At what share of N replaced by C is the lattice parameter b of TiNb3N4 (Imm2) equal to 11.327 Å, within 0.001 Å? PBE calculations in the unnamed code give the answer. The available settings are 0, 5, 12.5 and 25 %, and no others can be run.

The search starts at 25 %, with a result of 11.321 Å. Starting at the extreme setting left a value that is too low. Every remaining setting lies on one side. The next run uses 12.5 % and gives 11.327 Å. That result is close enough to 11.327 Å. The search stops after two runs.